Which of 12 crystals of space group P2/m that contain sulfur has a density of 7.3 g/cm³, within 0.1 g/cm³, is determined by calculating the density for one candidate at a time with PBEsol in GPAW.

Values of mean atomic mass, already known, are tabulated for the candidates below.

```
candidate,mean atomic mass (u)
LiGaSeS,46.92
Bi4P4Te3S3,102.77
MgPb7S8,108.20
Ge8Se5S3,67.00
Pb4Te2SeS,149.38
La4SeSO4,73.07
Sn4Te2SeS,105.13
CoAsS,55.30
Cd3SeS2,80.05
Mg2ZnCu3S6,41.42
Cd4Te2SeS,101.98
Zn4Te2SeS,78.47
```

The choice is guided by earlier results for crystals of space group P2/m that contain sulfur, in which a higher mean atomic mass mostly came with a higher density.

1. A value of 8.3 g/cm³ is calculated for the first candidate, Pb4Te2SeS.
2. With the result too high, MgPb7S8 is calculated next, as its mean atomic mass of 108.20 u is lower. The value obtained is 7.3 g/cm³.

The target of 7.3 g/cm³ is met, so this is the crystal that was looked for.